## Choosing the share of Hf replaced by Zr at which CaHfTe3 (Pnma) attains a required density

For CaHfTe3 (Pnma), which share of Hf replaced by Zr gives a density of 6.474 g/cm³, within 0.050 g/cm³? We answer this with calculations in VASP 6.6.1, using PBEsol. The choice of settings is limited to 0, 25, 50, 75 and 100 %, and no further values can be calculated.

The search starts at 0 %. The result there is 6.765 g/cm³. With the first setting already at the limit of the range and its result too high, every remaining candidate lies on one side. Next in line is 25 %, with a result of 6.503 g/cm³. Since this is close enough to 6.474 g/cm³, the search ends at this point.